This section describes a search for the biaxial strain in the (001) plane that brings the volume per atom of Si2GeO6 (C222) to 14.654 Å³, within a tolerance of 0.020 Å³. All runs used PET-OMAD-S in UPET. The setting can take only the values -2, -1, 0, +1 and +2 %, and no other values were available for the calculations.

At -2 %, the first calculation yields 14.429 Å³. At this point the value is too low. It is known that stretching a crystal usually gives it more volume. Following this, we chose 0 %, which gives 14.665 Å³. This is within the tolerance, so the search is complete.